# A wanted elastic constant C12 among crystals that contain copper

Which of 12 crystals that contain copper has an elastic constant C12 of 88 GPa, within 4 GPa? This is found by calculations with MACE-MPA-0 in MACE 0.3.16, one candidate at a time.

For each candidate, volume per atom has already been calculated. The results are given in the table.

```
candidate            volume per atom (Å³)
ScCuSn2O6 (R3)                      12.49
Mg2ZnCu3 (R-3m)                     14.99
Cu2Ag2Au3Sn2 (P3m1)                 17.99
Nb3Co2Cu (P4/mmm)                   14.57
CuGeSe3 (R3c)                       21.24
CuScO2 (P6_3/mmc)                   13.06
CoNiCu (P3m1)                       11.26
Ti4NiCu5 (P4/mmm)                   13.98
InCu3O2 (R-3m)                      15.98
YCu (CsCl type)                     21.35
Cs2K3CuTeO2 (P-4m2)                 33.90
Co3Cu2Pt3 (R3m)                     13.38
```

It has been found for crystals that contain copper that, where the volume per atom is larger, the elastic constant C12 is mostly lower. This guides the search.

The first candidate is Ti4NiCu5. Its elastic constant C12 comes out as 138 GPa. The value is too high. The next candidate, CuGeSe3, has a larger volume per atom (21.24 Å³). For it, 57 GPa is obtained. The last two results are joined by a straight line. It meets the target near a volume per atom of 18.46 Å³. So Cu2Ag2Au3Sn2 is taken, at 17.99 Å³, and gives 91 GPa. With this crystal, the search is complete after three runs.